## A crystal of specified density from crystals of two elements

Among 11 crystals of two elements, one with a density of 10.6 g/cm³, within 0.3 g/cm³, is sought. Candidates are calculated one at a time with MS-B86bl in VASP 6.6.1. The candidates, with their known mean atomic mass:

```
candidate             mean atomic mass (u)
Au8Sn (I4/mmm)                       188.3
GaN (zinc blende)                     41.9
PtSn2 (Pnnm)                         144.2
PtSn4 (Ccce)                         134.0
TaGe (Cmcm)                          126.8
TiTa (P4/nmm)                        114.4
Zn2Sn (antifluorite)                  83.2
PtSi2 (Pnnm)                          83.8
ZnO (P4_2/mnm)                        40.7
GaTe (rock salt)                      98.7
CdS (wurtzite)                        72.2
```

Among crystals of two elements, those with a higher mean atomic mass have mostly had a higher density in earlier results, and the choice of candidates follows this.

First candidate: Au8Sn, giving 17.7 g/cm³. To bring the value down, GaTe with a lower mean atomic mass (98.7 u) is calculated next: 6.6 g/cm³. A linear estimate from the last two results places the target near a mean atomic mass of 131.0 u. The closest remaining candidate is PtSn4, at 134.0 u, giving 9.4 g/cm³. By a straight line through the last two results, the target lies at a mean atomic mass of about 149.1 u. PtSn2 (144.2 u) is nearest and yields 10.4 g/cm³. The value falls inside the tolerance, so the search stops with this crystal.